Dependence of the band gap of B6PN5 (R32) on the pressure and search for a target value

The aim is to identify the pressure for which the band gap of B6PN5 (R32) equals 1.559 eV to within 0.020 eV. This is addressed by calculations with tblite at the GFN1-xTB level. The settings accessible to the calculations are restricted to 0, 1, 2 and 4 GPa.

At 2 GPa, a value of 1.628 eV is obtained. With the value too high and the direction of change not yet known, a second setting, 1 GPa, is tried. This gives 1.698 eV.

The last change moved the result away from the target. The setting is therefore changed in the opposite direction, to 4 GPa, which gives 1.512 eV. No setting was found within the tolerance. The target, 1.559 eV, falls between the values for the neighbouring settings 2 GPa and 4 GPa, of which 4 GPa comes closest with 1.512 eV. A straight line between them gives the target at approximately 3.2 GPa.